We want a crystal among 9 crystals that contain hydrogen whose minimum direct gap is 3.83 eV to within 0.20 eV. Each candidate is calculated separately with PBE+D3 in CP2K 2026.2. The crystal structures had been relaxed with PBE+D3(BJ) before these calculations. The mean atomic mass of each candidate is known in advance and given below.

| candidate | structure | mean atomic mass (u) |
|---|---|---|
| LiH3CO3 | Pna2_1 | 8.7 |
| NaBH4O4 | P2_1/c | 10.2 |
| Ag2PH2Cl | Pm | 47.4 |
| Rb5PH2 | P4/mmm | 57.5 |
| ZnHgH3F | Amm2 | 48.0 |
| LiGeH3O3 | Pna2_1 | 16.3 |
| CdHgH3F | Amm2 | 55.8 |
| AuHO | Aem2 | 71.3 |
| LiSiH3O3 | Pna2_1 | 10.8 |

In earlier results on crystals that contain hydrogen, the minimum direct gap was mostly smaller for those with a higher mean atomic mass. This trend guides the choice. The search starts with ZnHgH3F, which yields 1.91 eV. The result lies below the target. A crystal with a lower mean atomic mass comes next, LiGeH3O3 (16.3 u), and gives 3.94 eV. That matches the target of 3.83 eV, and the search among the crystals stops here.